Among 11 crystals that contain zirconium, one with an effective electron mass of 0.422 mₑ, within 0.009 mₑ, is to be found. Candidates are calculated one at a time with rev-vdW-DF2 in CP2K.

Values of minimum direct gap from earlier calculations are given for each candidate in the table below.

```
candidate,structure,minimum direct gap (eV)
ZrSn2S6,P-3m1,1.4
Zr3SnO8,Amm2,2.8
ZrO2,I4_1/amd,4.1
ZrSiGe4N8,C2/m,0.6
BaSrZrTiO6,F-43m,2.3
ZrSiC2,R3m,1.0
ZrPtSe2S2,P2/m,0.6
LaZrNO2,I2_12_12_1,2.5
ZrPtS4,P2/m,0.8
ZrIN,R-3m,1.8
ZrTi3O8,P-4m2,2.2
```

Earlier results for crystals that contain zirconium show that those with a larger minimum direct gap mostly have a larger effective electron mass. This was used to guide the choice. The first candidate is ZrSiC2, with an effective electron mass of 0.478 mₑ. The value lies above the target. A smaller minimum direct gap is therefore sought, and ZrSiGe4N8, at 0.6 eV, gives 0.167 mₑ. A linear estimate from the last two results places the target near a minimum direct gap of 0.9 eV. The closest remaining candidate, ZrPtS4 at 0.8 eV, gives 0.416 mₑ. The target of 0.422 mₑ is met by this crystal. The search is complete after three runs.